The aim is to identify, among 8 crystals of four elements, one with a formation energy of -0.3554 eV/atom within 0.0600 eV/atom. The candidates are calculated one after the other with r2SCAN in VASP. The table below lists the known mean atomic mass of each candidate.

| candidate | structure | mean atomic mass (u) |
|---|---|---|
| Hf2Zn2GeO8 | C2/m | 53 |
| Zr2Nb3C2N3 | R3m | 53 |
| Al3GaSbAs3 | R3m | 62 |
| NiCu4Pd7Sn4 | P-43m | 96 |
| Ga2CdSnO6 | P-6m2 | 47 |
| Pd6Pt2SiGe7 | Cm | 98 |
| NaCu2SbS4 | I-42m | 50 |
| Li6BrClO2 | P4/mmm | 19 |

Earlier results for crystals of four elements show that those with a higher mean atomic mass mostly have a higher formation energy. This is used to guide the choice of candidates.

For the first candidate, Ga2CdSnO6, the calculation gives -1.3554 eV/atom.

To raise the result, a crystal with a higher mean atomic mass is required, and Al3GaSbAs3, with 62 u, is selected. It gives -0.4696 eV/atom.

A crystal with a higher mean atomic mass is needed because the last value is too low. The choice falls on NiCu4Pd7Sn4 (mean atomic mass 96 u), which gives -0.3393 eV/atom.

This crystal meets the target of -0.3554 eV/atom within the tolerance and is thus the one that was sought. The search required three runs.